# A crystal with a target bulk modulus among crystals of space group Pmm2

A bulk modulus of 93.0 GPa, within 10.0 GPa, is the target. The 14 candidates are crystals of space group Pmm2, and each is calculated individually with PBEsol in VASP. Earlier calculations give the volume per atom of every candidate. These values are collected in the table below.

```
candidate	volume per atom (Å³)
VWC2	9.71
MnCoB4	7.60
Al4SbAs2P	23.73
GaInBiAs	29.82
AlBAsN	12.12
Zn4TeSe3	23.73
PtIrW2	14.88
LuZrHf2	22.86
Be3HgSe2S2	17.98
YZrHf2	23.52
GeSn2C	21.07
GaInSbP	26.84
Cd3HgSe2S2	26.65
Al6Sb3As2P	25.46
```

For crystals of space group Pmm2, earlier results link volume per atom and bulk modulus. Those with a larger volume per atom mostly have a lower bulk modulus. This relation guides the choice. Al6Sb3As2P is calculated first. The result is 63.0 GPa. Being below the target, this calls for a candidate with a smaller volume per atom. YZrHf2, at 23.52 Å³, gives 85.9 GPa. YZrHf2 gives 85.9 GPa, which meets the target. In total, two runs were needed.